### Adjusting the biaxial strain in the (001) plane to reach a target volume per atom in Sr2HfTiO6 (I4/m)

At which biaxial strain in the (001) plane does the volume per atom of Sr2HfTiO6 (I4/m) reach 12.93 Å³, within 0.01 Å³? To answer this I ran calculations with CHGNet 0.3.0 in the chgnet package. The calculations can only be carried out at -1.5, -1, -0.5 and 0 %, so the answer is limited to these settings.

I began at -0.5 %, which gave 13.00 Å³. It is known that stretching a crystal usually gives it more volume. As the value was too high, the next run used -1 %, and the result was 12.92 Å³. As this is within the tolerance, no further runs were needed. The search took two runs in total.